Sought: the uniaxial strain along z at which SnO2 (rutile) has a band gap of 0.68 eV, within 0.02 eV. Calculated with PBEsol in the unnamed plane-wave code. Runs are possible only at the following settings: 0, +0.6, +1.2, +1.8, +2.4 and +3 %.

First run at 0 %: 0.92 eV. Because the first run, at the end of the range, already came out too high, the search moves to the remaining side and continues with +0.6 %: 0.84 eV. Taking the last two runs as a straight line, the target falls at about +1.80 %. The closest setting available, +1.8 %, yields 0.67 eV. This meets the target within the tolerance. The search ends after three runs.

Each run described above appears in the following table, in chronological order.

| strain (%) | band gap (eV) |
|---|---|
| 0 | 0.92 |
| 0.6 | 0.84 |
| 1.8 | 0.67 |